**Screening crystals of three elements for a set value of maximum zone-centre phonon frequency without LO shift**

Which of 9 crystals of three elements has a maximum zone-centre phonon frequency without LO shift of 190.86 cm⁻¹, within 20.00 cm⁻¹? The maximum zone-centre phonon frequency without LO shift is calculated with PBEsol in VASP, one candidate at a time.

For each candidate, the mean nearest-neighbour distance is already available from previous calculations.

```json
[
  {"candidate": "In4AsN3", "structure": "P-43m", "mean nearest-neighbour distance (Å)": 2.2511},
  {"candidate": "Mg2ZnS3", "structure": "P-3m1", "mean nearest-neighbour distance (Å)": 2.5515},
  {"candidate": "MgSiS3", "structure": "R-3", "mean nearest-neighbour distance (Å)": 2.3376},
  {"candidate": "Na2AgSn", "structure": "F-43m", "mean nearest-neighbour distance (Å)": 3.0439},
  {"candidate": "MgAs2O6", "structure": "P4_2/mnm", "mean nearest-neighbour distance (Å)": 1.8669},
  {"candidate": "LaNbC2", "structure": "P4/mmm", "mean nearest-neighbour distance (Å)": 2.4301},
  {"candidate": "LiNbO3", "structure": "R3c", "mean nearest-neighbour distance (Å)": 1.9171},
  {"candidate": "CaMg2N2", "structure": "P-3m1", "mean nearest-neighbour distance (Å)": 2.2091},
  {"candidate": "AlSbP2", "structure": "P3m1", "mean nearest-neighbour distance (Å)": 2.4308}
]
```

For crystals of three elements, earlier results indicate that the maximum zone-centre phonon frequency without LO shift is mostly lower where the mean nearest-neighbour distance is larger. This serves as a guide. The calculation for CaMg2N2, the first candidate, yields 495.88 cm⁻¹. The value lies above the target. Next comes AlSbP2, which has a larger mean nearest-neighbour distance, namely 2.4308 Å, and gives 474.66 cm⁻¹. To bring the value down, a candidate with a larger mean nearest-neighbour distance is taken: Na2AgSn, at 3.0439 Å. The result is 193.52 cm⁻¹. The search is complete. This crystal is the one that was looked for.